Using G0W0@PBEsol in VASP, we search 12 crystals that contain aluminium for one with a band gap of 2.286 eV, allowing a deviation of 0.080 eV. Candidates are calculated one at a time. Note the two steps: the structures were relaxed with PBE, and the properties were calculated afterwards with a different method.

The table below lists the mean atomic mass of each candidate, which is already known.

| candidate | mean atomic mass (u) |
|---|---|
| ScAl3N4 (Pmm2) | 22.74 |
| AlGa2N3 (P-3m1) | 34.74 |
| NbAlO4 (P-4m2) | 30.65 |
| GaAlP2 (R3m) | 39.66 |
| Al2Ga2AsP3 (Amm2) | 45.16 |
| ScAlGa2O6 (R3) | 30.74 |
| YScAlInN4 (P2/m) | 41.46 |
| Ti2AlCuO6 (R3) | 28.23 |
| GaAlP2 (P3m1) | 39.66 |
| AlIn2N3 (P-3m1) | 49.77 |
| Ga3AlN4 (Pm) | 36.52 |
| Al3As2P (I-4m2) | 43.63 |

We can narrow the search with a trend seen in earlier results for crystals that contain aluminium: those with a higher mean atomic mass mostly have a smaller band gap.

First, we calculate AlGa2N3. The result is 2.479 eV. That is too high. Moving to a higher mean atomic mass, we take GaAlP2 (R3m), whose mean atomic mass is 39.66 u. Its result is 2.269 eV. This crystal is the one we were looking for, so the search ends after two runs.